# Volume per atom of Sr2TiNbO6 (P4/mmm) as a function of strain along [001] under uniaxial stress

This part of the data set records a search for the strain along [001] under uniaxial stress that brings the volume per atom of Sr2TiNbO6 (P4/mmm) to 12.56 Å³, to within 0.01 Å³, using calculations with PET-OMAD-S in UPET 0.3.1. The settings available for runs are -2, -1, 0, +1 and +2 %, and each run uses exactly one of them.

The search begins at 0 %, where the result is 12.42 Å³.
The result up to here was too low. Given that stretching a crystal usually gives it more volume, the appropriate next setting was +2 %, and it gave 12.56 Å³.
With this the search was complete, since the result is within the tolerance.